The aim is to find, among 14 crystals of space group Cm that contain arsenic, one with a formation energy of −0.3278 eV/atom to within 0.0300 eV/atom. Each candidate was calculated in turn with r2SCAN in GPAW. The volume per atom of each candidate is already known from earlier calculations:

| candidate | volume per atom (Å³) |
|---|---|
| Al2InAsP2 | 22.89 |
| GaIn3Sb2As2 | 30.03 |
| Ta3Nb3AsP5 | 16.14 |
| Al4In2As3P3 | 23.33 |
| Nb2AsP | 16.76 |
| AlIn3As4 | 26.90 |
| In6Sb2As2PN | 27.30 |
| Ta2Nb4AsP5 | 16.17 |
| AlGa4SbAs4 | 23.99 |
| TaNbAsP | 16.67 |
| InB2Bi2As | 22.35 |
| Al5InAs3P3 | 22.53 |
| Al2AsP | 21.74 |
| Tl3AsSeS2 | 28.39 |

Among earlier results for crystals of space group Cm that contain arsenic, those with a larger volume per atom mostly have a higher formation energy, which guides the choice here.

We began with Al2InAsP2, which gives −0.5991 eV/atom. Below the target, hence a larger volume per atom: AlIn3As4, with 26.90 Å³, gives −0.4515 eV/atom. That is too low, so next is a crystal with a larger volume per atom: Tl3AsSeS2, at 28.39 Å³. It gives −0.3936 eV/atom. The value is too low, so the next candidate, GaIn3Sb2As2, has a larger volume per atom (30.03 Å³). It yields −0.3102 eV/atom. This crystal matches the target of −0.3278 eV/atom, and the search stops.